Sought here is a crystal among 14 crystals of four elements with a band gap of 1.82 eV, within 0.06 eV. Values come from r2SCAN+D3(BJ) in GPAW, one candidate at a time. Before the calculations, each structure was relaxed with PBEsol. Listed below: the known mean atomic mass of all candidates.

| candidate | structure | mean atomic mass (u) |
|---|---|---|
| Al2Ga2Sb3As | Fmm2 | 79 |
| Ga2BSbAs2 | I-4m2 | 70 |
| Li2AlAuAs2 | R3m | 65 |
| AlInAsP | Pmm2 | 62 |
| Mg2Zn2Te3Se | Pm | 80 |
| AlInCu2Te4 | I-4 | 97 |
| GaBSbP | P3m1 | 58 |
| AlIn2AsP2 | I-4m2 | 66 |
| LiZnAlF6 | P312 | 24 |
| Na2Li2SeO | R-3m | 26 |
| AlGa7As5P3 | Cm | 61 |
| Al3Ga3AsP5 | Cm | 43 |
| Al2Ga2AsN3 | Fmm2 | 39 |
| AlGaInAs3 | P3m1 | 73 |

The choice is guided by earlier results for crystals of four elements: where the mean atomic mass is higher, the band gap is mostly smaller.

A first calculation, for GaBSbP, returns 0.90 eV. That is too low, so a crystal with a lower mean atomic mass is next: Al3Ga3AsP5, whose mean atomic mass is 43 u. It gives 1.77 eV. With a result matching 1.82 eV, this crystal is the one looked for. It took two runs.